The aim is to find the biaxial strain in the (100) plane that brings the volume per atom of CeVO4 (I4_1/amd) to 14.507 Å³, to within 0.030 Å³. Each run is a calculation with SevenNet-l3i5 in SevenNet. Calculations are available only at -1.6, -0.8, 0, +0.8 and +1.6 %.

At 0 %, the first calculation gives 14.591 Å³.

So far the value is too high. It is known that stretching a crystal usually gives it more volume, and this points to −0.8 % as the next setting. The calculation there gives 14.456 Å³. The settings −0.8 % and 0 % are neighbours, and the target of 14.507 Å³ lies between their results, yet neither result falls within the tolerance. The closer of the two is −0.8 %, with 14.456 Å³. A straight line between the two results would reach the target at about −0.50 %.